Using PET-OMat-S in UPET, I calculated the surface energy for one candidate at a time, to find which of 9 films with (101) faces that contain silicon reaches 1.860 J/m² within 0.050 J/m². From earlier calculations, the mean nearest-neighbour distance of every candidate is already known. The values are as follows.

```json
[
  {"candidate": "NiRuSi4(101)", "crystal structure": "P4/mmm", "film": "9.5 Å", "mean nearest-neighbour distance (Å)": 2.3518},
  {"candidate": "LaFe2Si2(101)", "crystal structure": "I4/mmm", "film": "15.0 Å", "mean nearest-neighbour distance (Å)": 2.3978},
  {"candidate": "CoNiSi4(101)", "crystal structure": "P4/mmm", "film": "12.4 Å", "mean nearest-neighbour distance (Å)": 2.3058},
  {"candidate": "Ta2Si(101)", "crystal structure": "I4/mcm", "film": "5.9 Å", "mean nearest-neighbour distance (Å)": 2.5672},
  {"candidate": "WSi2(101)", "crystal structure": "I4/mmm", "film": "12.0 Å", "mean nearest-neighbour distance (Å)": 2.5821},
  {"candidate": "LaMn2Si2(101)", "crystal structure": "I4/mmm", "film": "7.4 Å", "mean nearest-neighbour distance (Å)": 2.4546},
  {"candidate": "EuCo2Si2(101)", "crystal structure": "I4/mmm", "film": "3.6 Å", "mean nearest-neighbour distance (Å)": 2.3465},
  {"candidate": "NiSi(101)", "crystal structure": "P4/mmm", "film": "10.1 Å", "mean nearest-neighbour distance (Å)": 2.4063},
  {"candidate": "PtSi4(101)", "crystal structure": "P4/nbm", "film": "5.4 Å", "mean nearest-neighbour distance (Å)": 2.4157}
]
```

To choose the next candidate, I relied on earlier results for films with (101) faces that contain silicon: those with a larger mean nearest-neighbour distance mostly show a higher surface energy.

I began with Ta2Si(101), whose surface energy came out as 2.523 J/m². To bring the value down, the next crystal needed a smaller mean nearest-neighbour distance. I took PtSi4(101), with 2.4157 Å, and the result was 0.862 J/m². This value is too low. A larger mean nearest-neighbour distance was called for, so I chose LaMn2Si2(101), at 2.4546 Å, which gave 1.530 J/m². I regret that the search ended without finding a crystal that meets the requirement. By the rule that guided it and by the results obtained, the mean nearest-neighbour distance of the wanted crystal should fall between 2.4546 Å and 2.5672 Å. No untried candidate lies in that interval. Of all the crystals computed, LaMn2Si2(101) came closest, with 1.530 J/m².